We determine the pressure at which the volume per atom of Si3N4 (P31c) reaches 10.369 Å³ within 0.010 Å³, using PET-MAD-S 1.6 calculations in UPET. Within this study, simulations are restricted to 0, 1.5, 3 and 6 GPa.

Starting from 3 GPa, the result is 10.298 Å³. Because pressure lowers the volume per atom, a result that is too low points to 1.5 GPa as the next setting. This run gives 10.365 Å³. This value is within the tolerance, and the search stops here after two runs.